We want the biaxial strain in the (001) plane that brings the density of W4Mo3 (Fmmm) to 15.16 g/cm³. A deviation of up to 0.01 g/cm³ is accepted. The runs use PET-OMat-S, in UPET. Calculations can be run at -0.5, 0, +0.5 and +1 %, and at no other setting.

To begin, we take +0.5 %. This yields 15.07 g/cm³. The current value is too low. It is known that stretching a crystal usually lowers its density. This points towards -0.5 %, which gives 15.24 g/cm³.

A linear estimate from the last two points puts the target near -0.03 %. We run at 0 %, the closest setting on offer, and get 15.16 g/cm³. The target is met, so the search finishes.